**Matching a wanted ionisation energy within films that contain arsenic**

Which of 11 films that contain arsenic has an ionisation energy of 4.98 eV, within 0.03 eV? The ionisation energy is calculated with PBEsol in the unnamed code, one candidate at a time.

The following table lists the mean nearest-neighbour distance of the candidates. All values come from earlier calculations.

| candidate | crystal structure | film | mean nearest-neighbour distance (Å) |
|---|---|---|---|
| MgSnAs2(11-20) | R3m | 8.6 Å | 2.553 |
| AlAsN2O(010) | Cc | 11.6 Å | 1.731 |
| NaMgAs(101) | P4/nmm | 11.2 Å | 2.745 |
| In3SbAsP(100) | Imm2 | 6.5 Å | 2.627 |
| CuSiAsS(11-20) | R3m | 9.4 Å | 2.212 |
| ZnSnAsP(010) | Cc | 4.1 Å | 2.382 |
| In5Sb2As3(110) | – | 11 Å, Sb at the surface | 2.642 |
| In4AsP3(11-20) | P3m1 | 10.5 Å | 2.535 |
| In6SbAs3P2(10-10) | P31m | 6.4 Å | 2.574 |
| CsCd4As3(11-20) | R-3m | 9.0 Å | 2.762 |
| Cd4As2S(11-20) | P3m1 | 11.1 Å | 2.507 |

Earlier results for films that contain arsenic show that those with a larger mean nearest-neighbour distance mostly have a lower ionisation energy. This guides the choice of candidate. CsCd4As3(11-20) is calculated first. It gives 3.99 eV. The value falls short of the target. A smaller mean nearest-neighbour distance is called for. CuSiAsS(11-20) has 2.212 Å and gives 5.11 eV. The last two results define a straight line. It meets the target at a mean nearest-neighbour distance of about 2.276 Å. ZnSnAsP(010), at 2.382 Å, is nearest among those left. It yields 5.21 eV. This result goes the wrong way. By the rule of thumb, ZnSnAsP(010) should have come closer. Clearly the mean nearest-neighbour distance is not the only factor. The search continues. Since the result is too high, Cd4As2S(11-20) comes next. Its mean nearest-neighbour distance of 2.507 Å is larger. The calculation gives 4.96 eV. This meets the target of 4.98 eV, so the search ends here.